# Which of the crystals that contain bromine has the wanted formation energy

We want a crystal with a formation energy of -2.045 eV/atom, to within 0.060 eV/atom, from a list of 10 crystals that contain bromine. The calculations, with LDA in GPAW, go one candidate at a time.

Here is the mean nearest-neighbour distance for each candidate, as found in earlier calculations.

```
candidate            mean nearest-neighbour distance (Å)
Cs2Ge2Br3Cl3 (Cm)                                  2.762
Au4BrN (P-43m)                                     2.056
K4BrCl3 (Pmmm)                                     3.142
Ga4As2BrCl (Pm)                                    2.431
Li4BrN (R-3m)                                      2.080
Ca4SiBr4 (P-43m)                                   2.867
K4I2BrCl (Cm)                                      3.173
LiAlPBr (R3m)                                      2.338
Mg2PbAsBr3 (P4/mmm)                                2.825
CsPbI2Br (Pmmm)                                    3.218
```

In earlier results for crystals that contain bromine, the mean nearest-neighbour distance and the formation energy have mostly moved in opposite directions, so that a larger mean nearest-neighbour distance meant a lower formation energy. The search follows this trend.

1. We start with Li4BrN. Its formation energy is -0.971 eV/atom.
2. Too high, so we move to a larger mean nearest-neighbour distance. The choice is Cs2Ge2Br3Cl3, whose mean nearest-neighbour distance is 2.762 Å, and its result is -1.483 eV/atom.
3. This is too high, so the next candidate should have a larger mean nearest-neighbour distance: K4BrCl3, with 3.142 Å. It gives -2.072 eV/atom.

The value now falls within the accepted range around the target, so this is the crystal the search was after.